### Exercise: screening crystals that contain boron for a chosen minimum direct gap

I look among 14 crystals that contain boron for one with a minimum direct gap of 0.919 eV, within 0.200 eV. Each candidate is calculated separately with r2SCAN in VASP. Before these calculations, I relaxed the crystal structures with a different method, rev-vdW-DF2.

I list the known mean atomic mass for each candidate here.

\begin{tabular}{lrr}
\hline
candidate & structure & mean atomic mass (u) \\
\hline
BP & P-6m2 & 20.89 \\
AlBN2 & Cm & 16.45 \\
BAs & P-6m2 & 42.87 \\
B2PN & P-6m2 & 16.65 \\
AlB3As4 & Pmm2 & 44.89 \\
BN & P-6m2 & 12.41 \\
BN & Fmm2 & 12.41 \\
AlBN2 & C2/m & 16.45 \\
InB2N3 & R-3c & 29.74 \\
GaB5P2N4 & Cm & 20.15 \\
Al2GaBN4 & Pmm2 & 23.82 \\
B2PN & C2/m & 16.65 \\
BSb & P-6m2 & 66.28 \\
AlBP2 & P-6m2 & 24.93 \\
\hline
\end{tabular}

In earlier results for crystals that contain boron, the mean atomic mass and the minimum direct gap mostly move in opposite directions: a higher mean atomic mass usually means a smaller minimum direct gap. I let this guide the search.

1. Starting with BN (P-6m2), I find 5.099 eV.
2. Since the value is too high, I move to BAs, whose mean atomic mass is higher at 42.87 u. The result is 0.890 eV.

That fits 0.919 eV within the tolerance, and the search ends after two runs.